For Ga2O3 (C2/m), the strain along [010] under uniaxial stress is sought at which the band gap comes to 1.894 eV (within 0.005 eV). The runs use PBE in VASP. Only the settings -1, 0, +1 and +2 % are available for runs.

Starting at 0 %, the result is 1.963 eV. Since the value is too high and the direction is not yet known, the next run is at +2 %. It gives 1.897 eV. The target 1.894 eV is met within the tolerance, and the search ends.